## Finding the share of Zr replaced by Hf that gives Zr3Ti4NbSi8 (Pmm2) a chosen volume per atom

This entry seeks the share of Zr replaced by Hf at which Zr3Ti4NbSi8 (Pmm2) has a volume per atom of 16.27 Å³. A deviation of 0.01 Å³ is accepted. The runs use PET-OMat-S in UPET 0.3.1. Only the settings 0, 33.3, 66.7 and 100 % are available for runs.

A first calculation at 33.3 % yields 16.23 Å³.

The target is higher. With one run only, the way to go is unclear. The next run is at 100 %. It gives 16.10 Å³.

By a linear estimate, the target lies near 13 %. The next run uses 0 %, which is nearest. It gives 16.27 Å³.

The tolerance is met. The search is complete after three runs.